This page records a search for the volume per atom that brings the pressure of CeO2 (fluorite) to 8.5 GPa (tolerance 0.7 GPa), using PBEsol+D3(BJ) as implemented in VASP 6.6.1. Calculations are available only at 12.378, 12.636, 12.809, 12.894, 13.152 and 13.193 Å³.

Starting at 12.894 Å³, the calculation returns 0.0 GPa. The result up to this point is too low. Given that a smaller volume means a higher pressure, the setting 12.636 Å³ is taken next, and it gives 4.2 GPa. From a linear estimate based on the last two runs, about 12.372 Å³ is expected to give the target. The calculation is therefore run at 12.378 Å³ and returns 9.0 GPa. This value meets the target within the tolerance, and the search is therefore complete.